## Setting the Debye temperature of BN (zinc blende) through the strain along [110] under uniaxial stress

Calculations with PBEsol in Quantum ESPRESSO 7.5 are used to find at which strain along [110] under uniaxial stress the Debye temperature of BN (zinc blende) comes to 1922.3 K, within 2.0 K. Calculations can be done at -3, -2, -1 and 0 % only.

The first run, at -3 %, gives 1932.9 K.
The starting setting was at the edge of the range, and its value is too high. So the search can only move one way. Next is -2 %, with a result of 1923.1 K.
This lies within the tolerance. The search stops here, after two runs.